Finding the biaxial strain in the (0001) plane that gives Nb5MoC3N3 (P3m1) the wanted volume per atom

The aim is to find the biaxial strain in the (0001) plane at which Nb5MoC3N3 (P3m1) reaches a volume per atom of 10.687 Å³, to within 0.020 Å³. We use r2SCAN calculations, run in VASP. The workflow supports runs at -1.5, -0.75, 0, +0.75 and +1.5 % and at no other settings.

We start at 0 %, which gives 10.810 Å³.

The value so far is too high. Since stretching a crystal usually gives it more volume, the next setting to try is -0.75 %, which gave 10.692 Å³.

That falls within the tolerance, which finishes the search after two runs.